The aim was to find the strain along [11-20] under uniaxial stress at which WP (WC type) has a transverse strain of -0.23 %, to within 0.05 %, using PBE calculations in VASP 6.6.1. Calculations are available only at -2, -1, +1 and +2 %, so the answer is limited to these settings.

A first calculation at +2 % yields -0.52 %. So far the result is too low. Because a crystal that is stretched in one direction usually shrinks across it, the search continued with +1 % and obtained -0.26 %. The target, -0.23 %, is thus reached within the tolerance after two runs, and the search ends.